Among 14 crystals of space group C2 that contain phosphorus, we look for one with a bulk modulus of 67 GPa, within 7 GPa, calculating each candidate separately with PBEsol in VASP 6.6.1. The table lists the mean nearest-neighbour distance of each candidate, taken from earlier calculations.

```
candidate,mean nearest-neighbour distance (Å)
Al8Sb4As3P,2.4918
Ta4AsP3,2.5189
Ta3NbP4,2.5122
Cd2As3P,2.4372
Cd2Ge2AsP3,2.3990
Zn2Si2AsP3,2.2905
Cd2AsP3,2.3506
Ta4As3P,2.5591
ZnBeGe2As2P2,2.2614
TaNb3P4,2.5141
Ga3As2PO12,1.6810
BPS2O2,1.6462
Cd4P6ICl,2.4153
AlAgAs2P2,2.3695
```

Among crystals of space group C2 that contain phosphorus, a larger mean nearest-neighbour distance mostly goes with a higher bulk modulus, according to earlier results. The search uses this to choose the next candidate.

1. First in line is Cd2As3P, with a calculated value of 47 GPa.
2. The result lies below the target. The next candidate therefore has a larger mean nearest-neighbour distance: Ta4AsP3, at 2.5189 Å, which gives 213 GPa.
3. To bring the value down, the search moves to a smaller mean nearest-neighbour distance. With 2.4918 Å, Al8Sb4As3P is chosen, and it gives 64 GPa.

This crystal meets the target within the tolerance, which ends the search after three runs.